My aim was to find the biaxial strain in its plane for which the effective electron mass of Sc2TeSe2 (single layer) comes to 0.907 mₑ with an accuracy of 0.020 mₑ. I did this with r2SCAN in the unnamed code. I could only run the calculations at 0, +1.2, +2.4 and +3.6 %.

My first run, at 0 %, gave 0.796 mₑ. The starting setting was already at the limit of the range, and the value was too low, so only one direction was left to search. The run with +2.4 % gave 1.049 mₑ.

A linear estimate from the last two runs put the target at about +1.1 %. I could not use that value exactly, so I ran +1.2 % instead and obtained 0.904 mₑ. Since this lies within the tolerance, I took it as the final result and stopped.